To find the pressure that gives Li (bcc) a mean nearest-neighbour distance of 2.86 Å within 0.01 Å, I ran PBE calculations in Quantum ESPRESSO. Runs are possible only at 0, 0.5, 1 and 2 GPa.

The first run, at 0 GPa, gives 2.98 Å. The value so far is too high. Since pressure usually brings the atoms closer together, the next run was 0.5 GPa, which gave 2.94 Å.

Still short of the target in the right direction. A run at 1 GPa, further on, gives 2.91 Å. The linear estimate from the last two runs is about 1.83 GPa. The closest setting available is 2 GPa, giving 2.86 Å. That is within the tolerance of the target, so the search ends here.